The target is an effective electron mass of 0.500 mₑ, with a tolerance of 0.010 mₑ, among 14 crystals of two elements. Each candidate is calculated in turn with LDA in CP2K. Each candidate's band gap comes from earlier calculations and is shown in the following table.

| candidate | band gap (eV) |
|---|---|
| SiGe (P2_1/m) | 0.45 |
| SnC7 (P-43m) | 1.70 |
| Si11Ge (P3m1) | 0.48 |
| Ge3N4 (I-43d) | 2.42 |
| MoTe2 (P6_3/mmc) | 0.65 |
| Bi2Se3 (Pnma) | 0.81 |
| MgO (wurtzite) | 3.23 |
| PbS (P6_3/mmc) | 1.07 |
| AlP (wurtzite) | 1.85 |
| BN (P6_3/mmc) | 3.41 |
| Mg2C (antifluorite) | 1.94 |
| K2Se (antifluorite) | 2.16 |
| Sb2Te3 (Pnma) | 0.30 |
| ZrO2 (P2_1/c) | 3.56 |

For crystals of two elements, earlier results suggest that the effective electron mass is mostly larger where the band gap is larger. Candidates are chosen with this in mind. A first calculation for MgO yields an effective electron mass of 0.327 mₑ. The result falls short of the target. Moving to a larger band gap, the next candidate is ZrO2 (3.56 eV), which gives 1.337 mₑ. A linear estimate from the last two results gives a band gap of about 3.29 eV. With 3.41 eV, BN is the closest of the remaining crystals, and it yields 0.506 mₑ. Here the search is complete. This is the crystal that matches 0.500 mₑ.